### Identification of a crystal with a specified lattice parameter a among crystals of space group P4/nbm

A lattice parameter a of 6.269 Å, within 0.050 Å, is to be found among 8 crystals of space group P4/nbm. Calculations with PBE in VASP are carried out for one candidate at a time. The table below lists the known mean atomic mass of each candidate.

```
candidate	mean atomic mass (u)
HoCo2S4	58.72
BaSn2PbO6	67.79
Nd2Ga12Ni	78.92
SiCO4	17.35
ZrTiS4	44.56
SnCO4	32.45
PbCO4	47.20
GeCO4	24.77
```

The selection makes use of the observation, from earlier results for crystals of space group P4/nbm, that a higher mean atomic mass is mostly accompanied by a larger lattice parameter a.

A value of 6.871 Å results for HoCo2S4, the first candidate. A crystal with a lower mean atomic mass is needed because the last value is too high. The choice falls on ZrTiS4 (mean atomic mass 44.56 u), which gives 6.296 Å. The target of 6.269 Å is met within the tolerance, and the search among the crystals ends here.